Which strain along [100] under uniaxial stress brings the mean nearest-neighbour distance of Al2SbP (P-4m2) to 2.4948 Å, within 0.0007 Å? Calculations with PBE in GPAW can answer this. It should be said that the calculations are restricted to -2.4, -1.2, 0, +1.2 and +2.4 %.

At 0 %, the calculation gives 2.4933 Å. Because stretching a crystal usually moves its atoms apart, and the current value is too low, the appropriate next step is +1.2 %. The run there gives 2.4966 Å. Between 0 % and +1.2 %, two adjacent settings, the result passes the target of 2.4948 Å, but neither lies within the tolerance. The search therefore concludes without a match. The nearest result is that of 0 %, at 2.4933 Å, and a straight line between the two results suggests the target would be reached at approximately +0.5 %.